Searching crystals of space group F-43m that contain molybdenum for a given density

Target: a density of 9.50 g/cm³, with a tolerance of 0.30 g/cm³, from a pool of 9 crystals of space group F-43m that contain molybdenum. We calculate candidates one by one with PET-OMat-S in UPET. We already have the mean atomic mass of each candidate, shown below.

| candidate | mean atomic mass (u) |
|---|---|
| AlMo4Se8 | 80.2 |
| GaMo4Se8 | 83.5 |
| CsAgMoS4 | 66.4 |
| ErNbMo4 | 107.3 |
| InMo4Se8 | 87.0 |
| TiPt4Mo | 154.0 |
| BeMoO4 | 28.2 |
| TiNbAlMo | 65.9 |
| TiNiWMo | 96.6 |

Earlier results for crystals of space group F-43m that contain molybdenum show that those with a higher mean atomic mass mostly have a higher density. We use this to choose the next candidate.

The first calculation, for CsAgMoS4, gives a density of 2.46 g/cm³.

Too low, which points to a higher mean atomic mass. ErNbMo4, at 107.3 u, gives 9.71 g/cm³.

The search stops with this crystal, since it is the one we were looking for.